The task is to find, among 12 crystals that contain ruthenium, a crystal with a density of states near the Fermi level of 0.75 states/eV per atom, give or take 0.04 states/eV per atom. We compute the candidates one by one with LAK in VASP. The structures were relaxed beforehand with PBEsol. The mean atomic mass of each candidate is already known:

```
candidate    structure  mean atomic mass (u)
Ti2CuRu           P4mm                    65
Ba2TiRuO6       P4/mmm                    52
NiPdPtRu          Pmmm                   115
PtRu7             Fmm2                   113
ScZrNi3Ru3       P-4m2                    77
Ru3Mo3SiGe2        P-6                    85
Ru6GeSn           R-3m                   100
NiRhRu            I4mm                    88
PrRu3B2         P6/mmm                    78
LaRu3Si2        P6/mmm                    83
Ni2RuSi6         P-3m1                    43
TiRu2BiO6           R3                    55
```

Earlier results show a trend for crystals that contain ruthenium. A higher mean atomic mass usually comes with a higher density of states near the Fermi level. We choose candidates with this in mind.

We start with Ti2CuRu, which gives 0.84 states/eV per atom.

Above target. Ba2TiRuO6 has a lower mean atomic mass, 52 u, and gives 0.13 states/eV per atom.

The linear estimate is a mean atomic mass of about 63 u. The closest remaining candidate is TiRu2BiO6, at 55 u, which gives 0.72 states/eV per atom.

This crystal fits, and the search is done after three runs.